**Matching a required lattice parameter a within crystals of space group Pm-3n**

Among 10 crystals of space group Pm-3n, the aim is a lattice parameter a of 4.43 Å (tolerance 0.02 Å). Candidates are calculated one by one using LDA in Quantum ESPRESSO. Known values of mean atomic mass for the candidates are as follows.

<table>
<tr><th>candidate</th><th>mean atomic mass (u)</th></tr>
<tr><td>Al3Pt</td><td>69</td></tr>
<tr><td>Cr3Si</td><td>46</td></tr>
<tr><td>V3Ir</td><td>86</td></tr>
<tr><td>IrMo3</td><td>120</td></tr>
<tr><td>Cr3Ge</td><td>57</td></tr>
<tr><td>Zr3Au</td><td>118</td></tr>
<tr><td>Nb3Si</td><td>77</td></tr>
<tr><td>PtMo3</td><td>121</td></tr>
<tr><td>GaMo3</td><td>89</td></tr>
<tr><td>Cr3Sn</td><td>69</td></tr>
</table>

The choice of the next candidate follows a trend seen in earlier results for crystals of space group Pm-3n: a higher mean atomic mass mostly accompanies a larger lattice parameter a.

The search begins with Zr3Au. Its calculated lattice parameter a is 5.40 Å. Since the value lies above the target, we choose Cr3Si, a crystal with a lower mean atomic mass (46 u). It returns 4.43 Å. With the target of 4.43 Å met, this crystal is the one sought, found after two runs.